### Locating a target band gap within crystals that contain tellurium

Among 13 crystals that contain tellurium, one with a band gap of 2.148 eV, within 0.050 eV, is sought. The band gap is calculated for one candidate at a time at the PBE0@PBE level with GPAW 26.7.0. Prior to these calculations, all structures were relaxed with r2SCAN. The mean atomic mass of each candidate, known beforehand, is listed below.

| candidate | structure | mean atomic mass (u) |
|---|---|---|
| ZnCdTe2 | Pmn2_1 | 108.25 |
| ZrSnTeS3 | P2_1 | 72.29 |
| ZnTe | P6_3mc | 96.49 |
| Cd4Te2SeS | Pm | 101.98 |
| Pb6Te3Se2S | Cm | 151.33 |
| Cd4TeSeS2 | Pm | 90.04 |
| AgHgAsTe3 | Cc | 127.70 |
| ZnTe | zinc blende | 96.49 |
| Pb2TeS | Cm | 143.51 |
| GeTe | R3m | 100.11 |
| Pb3Te2Se | P-3m1 | 159.30 |
| Mg2Cd4Te5S | Cm | 97.36 |
| Cd6Te4SeS | P3 | 107.99 |

Earlier results for crystals that contain tellurium show that a higher mean atomic mass mostly goes with a smaller band gap, and this trend is used to guide the choice of candidates.

A value of 2.456 eV is obtained for Mg2Cd4Te5S, the first candidate.

A higher mean atomic mass is sought next because the value is too high, and ZnCdTe2, with a mean atomic mass of 108.25 u, gives 2.348 eV.

From a straight line through the two most recent results, a mean atomic mass of about 128.42 u is expected to meet the target. AgHgAsTe3 (127.70 u) comes closest among those left and gives 2.018 eV.

The search was concluded without a match. Based on the results obtained and the selection rule applied, the sought crystal is expected to have a mean atomic mass between 108.25 u and 127.70 u, but no untried candidate falls within this interval. The closest result, 2.018 eV, was obtained for AgHgAsTe3.